## The change in volume per atom of hafnium-doped crystals that contain carbon and the search for a specified value

Calculations with PBE, performed in Quantum ESPRESSO for one candidate at a time, are used to find which of 10 hafnium-doped crystals that contain carbon has a change in volume per atom of −1.21 % to within 0.05 %.

The candidates and their distance to the site's neighbours, as known from earlier calculations, are given in the table below.

```
candidate  crystal structure                      defect  mean distance to neighbours (Å)
ZrTiC2                  R-3m  Hf-doped, cell of 28 atoms                             2.30
Ta2NbSiC2               I4mm  Hf-doped, cell of 30 atoms                             2.23
ZrWC                    P3m1  Hf-doped, cell of 27 atoms                             2.27
LaB4C2                  Amm2  Hf-doped, cell of 28 atoms                             3.00
NbWCN                   P3m1  Hf-doped, cell of 36 atoms                             2.25
NbMoCN                  P3m1  Hf-doped, cell of 36 atoms                             2.27
Ta3NbC4                Pm-3m  Hf-doped, cell of 32 atoms                             2.26
TiC                rock salt  Hf-doped, cell of 32 atoms                             2.23
Zr4CN3                  R-3m  Hf-doped, cell of 32 atoms                             2.30
ZrTaC2                  R-3m  Hf-doped, cell of 28 atoms                             2.32
```

In earlier results for hafnium-doped crystals that contain carbon, the crystals with a larger distance to the site's neighbours mostly have a smaller change in volume per atom. The search makes use of this.

Hf-doped ZrTiC2 is calculated first. Its change in volume per atom is −0.28 %. This is too high, so a crystal with a larger distance to the site's neighbours is taken next. The choice is Hf-doped ZrTaC2, with a distance to the site's neighbours of 2.32 Å, and it gives −0.24 %. The value obtained for Hf-doped ZrTaC2 runs counter to the rule of thumb and lies further from the target. Other influences besides the distance to the site's neighbours are thus at work, and the search goes on. Since the result is too high, the search moves to a larger distance to the site's neighbours. The candidate Hf-doped LaB4C2, whose distance to the site's neighbours is 3.00 Å, gives −1.23 %. It is thus the crystal that was sought, and the search ends here.